Searching crystals of space group Cmc2_1 for a given minimum direct gap

One of 10 crystals of space group Cmc2_1 is to be found whose minimum direct gap is 1.883 eV, to within 0.200 eV. r2SCAN+rVV10 calculations in the unnamed code treat one candidate at a time.

Known volumes per atom of the candidates, from earlier calculations:

| candidate | volume per atom (Å³) |
|---|---|
| GaInSeS2 | 23.34 |
| ZnPbF4 | 13.60 |
| Si2N2O | 11.78 |
| ScInTe3 | 33.01 |
| NaGe2N3 | 12.10 |
| Cu2GeSe2S | 20.11 |
| Cu2SiS3 | 17.25 |
| SnPbO2 | 17.86 |
| SrZnF4 | 13.42 |
| BaZnF4 | 14.49 |

Guide: among crystals of space group Cmc2_1, earlier results link a larger volume per atom with a smaller minimum direct gap in most cases.

SrZnF4 is calculated first and gives 5.380 eV. To lower the result, the next crystal has a larger volume per atom: GaInSeS2, 23.34 Å³, giving 2.072 eV. This is the crystal sought, and the search stops here after two runs.